Here I determine, with BKS calculations in LAMMPS 22 Jul 2025, the biaxial strain in the (0001) plane at which SiO2 (P6_222) has an in-plane stress of 3.211 GPa within 0.300 GPa. My calculations cover -2, -1, +1 and +2 % and nothing else.

My first run is at +1 % and yields 1.548 GPa. The value so far is too low. Since more stretching needs more tensile stress, I moved to +2 %, which gave 3.078 GPa. It meets the target of 3.211 GPa within the tolerance, so I made no further runs.